At which thickness of a film with (010) faces does CdSiN2 (Pna2_1) reach a mean nearest-neighbour distance of 1.809 Å, within 0.002 Å? We determine this by HSE06 calculations with the unnamed code. No settings other than 6.7, 10, 13.3 and 16.7 Å can be used for a run.

Run 1 is made at 13.3 Å. Result: 1.841 Å. That is too high. With one run we cannot tell which way to go, so a second run is made at 10 Å. It gives 1.831 Å. Since the last step moved toward the target but fell short, we continue in the same direction to 6.7 Å, which yields 1.809 Å. Since this value is within the tolerance, we stop here, after three runs.

Below, the runs described in this section are listed in the order in which they were done.

```
thickness (Å)  mean nearest-neighbour distance (Å)
13.3                                         1.841
10                                           1.831
6.7                                          1.809
```